Among 14 crystals of space group P3m1, I looked for one with a minimum direct gap of 4.28 eV within 0.10 eV, calculating the minimum direct gap with r2SCAN in VASP 6.6.1 for one candidate at a time.

The following table gives the previously calculated mean nearest-neighbour distance for each candidate.

| candidate | mean nearest-neighbour distance (Å) |
|---|---|
| Zn6SeS5 | 2.3423 |
| YAlO3 | 1.9518 |
| LaAgSO | 2.4142 |
| ZnCd3Se2S2 | 2.5175 |
| Ga4As3P | 2.4172 |
| Al5GaSb6 | 2.6719 |
| Mg6TeSe3S2 | 2.5286 |
| Zn3Cd2HgS6 | 2.3991 |
| AlIn5As6 | 2.5921 |
| Mg5HgTe3S3 | 2.5777 |
| Lu2YSc3O9 | 2.1766 |
| MgCd2Hg3Se6 | 2.6445 |
| Y3Sc2AlN6 | 2.2999 |
| YScGaN3 | 2.2511 |

Among crystals of space group P3m1, a larger mean nearest-neighbour distance has in earlier calculations mostly gone together with a smaller minimum direct gap, and I relied on this to choose the next candidate.

My first calculation was for Al5GaSb6, giving 1.00 eV. That is too low. Moving to a smaller mean nearest-neighbour distance, I calculated Lu2YSc3O9, whose mean nearest-neighbour distance is 2.1766 Å, and found 4.34 eV. With 4.34 eV, Lu2YSc3O9 lies within the tolerance of the target. The search took two runs.